**Mean nearest-neighbour distance of WGe2 (I4/mmm) as a function of pressure**

Runs in UPET with PET-MAD-S 1.6 are used to find the pressure at which the mean nearest-neighbour distance of WGe2 (I4/mmm) comes to 2.6695 Å, to within 0.0008 Å. Calculations are limited to 0, 1.5, 3 and 4.5 GPa.

Starting at 0 GPa, the value comes out at 2.6750 Å. 1.5 GPa is tried next because the value so far is too high and pressure usually brings the atoms closer together. The result is 2.6697 Å. This is close enough, and the search ends.